## Setting the biaxial strain in the (11-20) plane to obtain a given in-plane stress for GaAlN2 (P3m1)

Calculations with PBE in VASP locate the biaxial strain in the (11-20) plane at which the in-plane stress of GaAlN2 (P3m1) comes to 4.179 GPa, accepting a deviation of 0.600 GPa. We compute this quantity only at -1.5, -0.75, +0.75 and +1.5 %.

At +1.5 %, the calculation yields 5.636 GPa.

With the current value too high, we turn to +0.75 %, because more stretching needs more tensile stress. This run yields 2.849 GPa.

The neighbouring settings +0.75 % and +1.5 % bracket the target of 4.179 GPa, yet both results lie outside the tolerance. Setting +0.75 % comes closest at 2.849 GPa. Linear interpolation between the two places the target near +1.11 %.